The goal is a maximum atomic spin moment of 6.63 μB, with a tolerance of 0.20 μB, among 9 crystals of space group P4/nmm. We work through them one by one with PBE+U calculations in VASP.

We can start from what earlier calculations tell us, namely the volume per atom of each candidate:

| candidate | volume per atom (Å³) |
|---|---|
| GdPt2Sn2 | 22.5 |
| BaScCo2O5 | 12.2 |
| EuPt2As2 | 20.3 |
| BaScFe2O5 | 12.9 |
| EuPd2Sn2 | 23.6 |
| CsRbFe2F8 | 16.7 |
| RbYCrO4 | 14.1 |
| LiScNi2O4 | 10.8 |
| Mg3CrO5 | 11.5 |

Earlier results for crystals of space group P4/nmm show that those with a larger volume per atom mostly have a larger maximum atomic spin moment. That gives us a way to choose the next candidate.

First we calculate CsRbFe2F8. The result is 4.40 μB. Too low. We go to a larger volume per atom and take GdPt2Sn2, whose volume per atom is 22.5 Å³. That gives 6.94 μB. Fitting a straight line through the last two results gives a volume per atom near 21.8 Å³. We pick EuPt2As2, at 20.3 Å³, the nearest one left, and get 6.71 μB. This result falls within the tolerance, which makes this crystal the one being looked for.